Target: a Young's modulus of 86 GPa within 4 GPa, among 11 crystals that contain hydrogen. Each candidate was calculated individually with LDA using VASP 6.6.1. The candidates and their mean nearest-neighbour distances, as obtained in earlier calculations, are as follows.

```
candidate      structure  mean nearest-neighbour distance (Å)
CaMgFeH6           F-43m                                 1.73
MgH2              rutile                                 1.91
BaH2            fluorite                                 2.68
KH             rock salt                                 2.74
LiH            rock salt                                 1.96
YH2             fluorite                                 2.21
CsKHI               P4mm                                 2.92
BaCaLi2H6          Fm-3m                                 2.02
BaSr2Al3Si3H3         R3                                 2.11
AlH3                R-3c                                 1.72
LaH2            fluorite                                 2.41
```

For crystals that contain hydrogen, earlier results indicate that the Young's modulus tends to be lower when the mean nearest-neighbour distance is larger. This was used to select the next candidate. The first candidate is CsKHI, with a Young's modulus of 9 GPa. To raise the result, a candidate with a smaller mean nearest-neighbour distance was selected: BaSr2Al3Si3H3, with 2.11 Å. It gives 106 GPa. Linear estimate: a mean nearest-neighbour distance of about 2.28 Å. Nearest remaining candidate: YH2, with 2.21 Å. Result: 135 GPa. Contrary to the expected trend, the result for YH2 is further from the target. The mean nearest-neighbour distance is therefore not all that counts. Further candidates were calculated. To lower the result, a candidate with a larger mean nearest-neighbour distance was selected: BaH2, with 2.68 Å. It gives 45 GPa. From a straight line through the previous two results, the target corresponds to a mean nearest-neighbour distance of about 2.47 Å. LaH2, at 2.41 Å, is nearest among those left. Its result is 84 GPa. With 84 GPa, LaH2 satisfies the target of 86 GPa. In total, five runs were made.